Out of 12 crystals that contain tantalum, I looked for one with an effective electron mass of 2.14 mₑ, within 0.07 mₑ. Each candidate was calculated in turn using r2SCAN in VASP 6.6.1. Earlier calculations give the minimum direct gap for every candidate, as shown in the following table.

```
candidate   structure  minimum direct gap (eV)
LaTaO4           Cmmm                    3.242
LaTaSn2O6         R-3                    3.038
Ta2Nb4S15          Cm                    0.707
LiTaSe3           R3c                    1.131
TaTl3O4         I-43m                    3.162
TaNbAg2O6          R3                    2.341
NaLiTa2Se6       Amm2                    1.490
LuTaSiGeO8      I-4m2                    4.014
LaScTaNbO8         P2                    4.153
LaYTaNbO8          P2                    4.166
Li2TaNbO6        P4/m                    2.850
Ba2TaAlO6       Fm-3m                    4.084
```

Among crystals that contain tantalum, previous results show that the effective electron mass is mostly larger where the minimum direct gap is larger, so the choice was guided by the minimum direct gap. The search started with NaLiTa2Se6, giving an effective electron mass of 0.78 mₑ. Since the result is too low, I moved to LaTaO4, whose minimum direct gap is larger at 3.242 eV, and this gives 0.81 mₑ. As this is too low, a crystal with a larger minimum direct gap was needed, and LaYTaNbO8, at 4.166 eV, gives 3.00 mₑ. A linear estimate based on the last two results suggests a minimum direct gap of about 3.803 eV. Of the remaining crystals, LuTaSiGeO8 (4.014 eV) lies nearest to this, and its result is 1.80 mₑ. The result falls short of the target, so LaScTaNbO8 was chosen for its larger minimum direct gap (4.153 eV). It gives 2.11 mₑ. This lies close enough to the target of 2.14 mₑ, so the search ended with this crystal after five runs.